# A target formation energy among crystals that contain calcium

The goal is to find, among 15 crystals that contain calcium, a crystal whose formation energy is -2.71 eV/atom to within 0.10 eV/atom. The formation energy was computed with PBEsol in Quantum ESPRESSO 7.5, candidate by candidate.

Here is the volume per atom for each candidate, taken from earlier calculations:

| candidate | structure | volume per atom (Å³) |
|---|---|---|
| CaCdGe | P-62m | 22.13 |
| BaCaI2F2 | R3m | 28.88 |
| CaLiY6 | P-6m2 | 30.75 |
| CaReBiSb | I4/mmm | 23.82 |
| Ca3Ag | Cu3Au type | 30.50 |
| CaWO4 | I4_1/a | 12.77 |
| CaHfAl2O6 | R32 | 9.78 |
| CaScTlN2 | R3m | 15.58 |
| Ca6As3BrCl2 | P31m | 29.60 |
| BaCaBr2F2 | R3m | 25.61 |
| SrCaGa8 | Cmmm | 20.04 |
| Ca2TaAlO6 | P4/mmm | 11.53 |
| CaCdS2O8 | Amm2 | 12.41 |
| Ca2AuN | R3m | 19.48 |
| CaRu2PbO6 | I-42m | 11.66 |

What helps here is that, in earlier results for crystals that contain calcium, a larger volume per atom has mostly come with a higher formation energy. So the volume per atom can guide which one to check.

The first candidate is CaReBiSb, and its formation energy comes out at 0.03 eV/atom. Since the result is above the target, I picked a crystal with a smaller volume per atom, Ca2TaAlO6 with 11.53 Å³, and got -3.09 eV/atom. From the last two results, a linear estimate gives a volume per atom of about 13.03 Å³. Of the remaining crystals, CaWO4 is nearest with 12.77 Å³. Its result is -2.69 eV/atom. This one meets the target of -2.71 eV/atom, so the search ends here after three runs.